# Searching among crystals that contain aluminium for a chosen minimum direct gap

We look for a crystal with a minimum direct gap of 0.71 eV, within 0.10 eV, among 12 crystals that contain aluminium. Each candidate is calculated separately with rev-vdW-DF2, using CP2K 2026.2. All crystals were first relaxed with PBE, and the calculations were then performed on the relaxed structures. Each candidate's mean atomic mass, which is already available, is given in the table below.

| candidate | mean atomic mass (u) |
|---|---|
| YAl4N5 (R-3m) | 26.69 |
| Al4Ga3BN8 (Pm) | 27.50 |
| Al2InN3 (Immm) | 35.13 |
| ScAl2GaN4 (Pm) | 28.08 |
| Sc3Al4InN8 (R-3m) | 29.35 |
| Al2InSb3 (P3m1) | 89.01 |
| AlGa2BN4 (Cm) | 29.16 |
| AlInAsP (P3m1) | 61.92 |
| ScAl2InN4 (Pm) | 33.72 |
| Sc3Al4GaN8 (R-3m) | 26.54 |
| LaScAl2O6 (P4/mmm) | 33.38 |
| Al4SbP3 (R3m) | 40.33 |

Previous work on crystals that contain aluminium indicates that a higher mean atomic mass usually accompanies a smaller minimum direct gap. This relation helps decide which candidate to try next.

The first candidate is Al2InN3, and its minimum direct gap comes out as 2.35 eV. Since the last result is too high, Al2InSb3 is chosen next for its higher mean atomic mass of 89.01 u. The calculation gives 0.45 eV. The result lies below the target, so the next choice is AlInAsP, with a lower mean atomic mass of 61.92 u. This gives 0.55 eV. Since the last result is too low, Al4SbP3 is chosen next for its lower mean atomic mass of 40.33 u. The calculation gives 0.60 eV. The search for a crystal with a target of 0.71 eV stops here without a result. Judging from the computed values and the guiding rule, such a crystal would need a mean atomic mass between 35.13 u and 40.33 u, and no candidate left to try lies in that interval. The nearest value came from Al4SbP3, which reached 0.60 eV.